Finding the thickness of a film with (11-20) faces that gives Ti (P6/mmm) a wanted density of states near the Fermi level

The question is which thickness of a film with (11-20) faces gives Ti (P6/mmm) a density of states near the Fermi level of 1.49 states/eV per atom, to within 0.03 states/eV per atom, and it is answered by PBEsol calculations in Quantum ESPRESSO 7.5. Here the available settings are 4.5, 6.8, 9 and 11.3 Å, and results exist for no others.

The search opens with a run at 11.3 Å, which gives 1.42 states/eV per atom. We started at one end of the available settings, and the value there is too low. Only the settings on the opposite side can help, so the next run uses 9 Å and yields 1.50 states/eV per atom. Since this lies within the tolerance of the target value, we stop here, having made two runs in total.